At what strain along [001] under uniaxial stress does BaSrZr2O6 (Amm2) have a volume per atom of 14.447 Å³, within 0.020 Å³? Calculations with PBEsol in the unnamed code answer this. Of all possible settings, only -2.4, -1.2, 0, +1.2 and +2.4 % are covered by calculations.

The first run, at 0 %, gives 14.369 Å³.

So far the result is too low, and stretching a crystal usually gives it more volume. The search therefore moves to +1.2 %, which gives 14.451 Å³.

The search is complete after two runs, since the result lies within the tolerance.

For exactly 14.447 Å³, interpolating between runs gives a setting of about +1.14 %.